**The biaxial strain in the (001) plane required for a chosen density in ZrNbCrN3 (Imm2)**

The task is to find the biaxial strain in the (001) plane that puts the density of ZrNbCrN3 (Imm2) at 7.44 g/cm³, with a tolerance of 0.01 g/cm³. We calculate with PBEsol, using VASP 6.6.1. The available settings are -2.25, -1.5, -0.75 and 0 %. There are no runs at any other setting.

Starting point: -0.75 %, which gives 7.51 g/cm³.

The value so far is too high. Since stretching a crystal usually lowers its density, the next setting to try is 0 %, on the side that this points to. It gives 7.44 g/cm³. That is close enough to 7.44 g/cm³, within the tolerance, so the search ends after two runs.